The biaxial strain in the (10-10) plane at which Sc2AlGaO6 (P-6m2) reaches the wanted band gap

Our aim was to tune the biaxial strain in the (10-10) plane until the band gap of Sc2AlGaO6 (P-6m2) came within 0.01 eV of 3.32 eV. All runs were done in Quantum ESPRESSO with PBEsol. The runs were limited to -1.5, -0.75, 0, +0.75 and +1.5 %, so no other settings were available to us.

At 0 %, the result is 3.19 eV. That falls short of the target. To find out which direction helps, we made a second run at −0.75 % and got 3.26 eV.

Drawing a straight line through the last two results puts the target near −1.39 %, so we ran the closest available setting, −1.5 %, and got 3.32 eV. This is close enough to 3.32 eV, and we are done after three runs.